# Pressure needed for a target mean nearest-neighbour distance of AlBN2 (P3m1)

Which pressure brings the mean nearest-neighbour distance of AlBN2 (P3m1) to 1.6179 Å, within 0.0007 Å? Calculations with LDA, done in VASP, settle this. Only the settings 0, 2, 4 and 8 GPa can be computed.

First run at 0 GPa. Result: 1.6308 Å. The value so far is too high. Since pressure usually brings the atoms closer together, the next setting is 4 GPa. It gives 1.6241 Å. From the last two runs, a straight line puts the target at about 7.7 GPa. At 8 GPa, the closest setting, the run gives 1.6177 Å. The result is close enough to the target. No further run is needed.